### Finding the pressure that gives TaNbSe5 (I4mm) the wanted density

I need the pressure at which TaNbSe5 (I4mm) has a density of 4.244 g/cm³, with a tolerance of 0.040 g/cm³. To find it I ran MACE-MPA-0 calculations in MACE at several settings. Runs are available only at 0, 2, 4, 6 and 8 GPa.

At 0 GPa the result is 3.916 g/cm³. The value so far is too low. Since pressure raises the density, I moved to 4 GPa, which gave 4.353 g/cm³. The results at 0 GPa and 4 GPa lie on either side of the target, so the next setting is 2 GPa. It yields 4.154 g/cm³. I have to report that none of the settings fits. 2 GPa and 4 GPa are neighbours and bracket 4.244 g/cm³, but both are outside tolerance. Of the two, 2 GPa is closer at 4.154 g/cm³. A linear estimate between them gives about 2.9 GPa.